Among 13 crystals that contain tungsten, we seek a crystal whose elastic constant C33 equals 339 GPa to within 20 GPa. Candidates are calculated one after the other with PET-OMat-S, using UPET.

The formation energy of each candidate is known from earlier calculations and is listed in the following table.

| candidate | structure | formation energy (eV/atom) |
|---|---|---|
| TiCu2W | P4/mmm | 0.1590 |
| V4WCN4 | P3m1 | -0.8879 |
| Ta2WCN2 | P-6m2 | -0.6586 |
| Zr2W2C3 | R3m | -0.4891 |
| VWN2 | P-3m1 | -0.7132 |
| TiCrWN3 | P3m1 | -0.7135 |
| HfCrWC3 | P3m1 | -0.2159 |
| NbCrW2As2 | P4mm | -0.0314 |
| Ta2W3MoN6 | P3m1 | -0.3456 |
| Co3W3SiGe2 | P-62m | -0.0650 |
| Hf2W3N5 | P-6m2 | -0.7340 |
| Li2Cu2WS4 | I-42m | -0.4610 |
| TiTaW | P3m1 | 0.2910 |

In earlier results for crystals that contain tungsten, the formation energy and the elastic constant C33 mostly move in opposite directions, a higher formation energy corresponding to a lower elastic constant C33. This trend directs the search.

The search begins with Ta2WCN2. Its elastic constant C33 is 664 GPa. The value lies above the target. Choosing a higher formation energy, the next candidate is Co3W3SiGe2 at -0.0650 eV/atom, giving 346 GPa. Since this crystal matches the target of 339 GPa, the search concludes with it.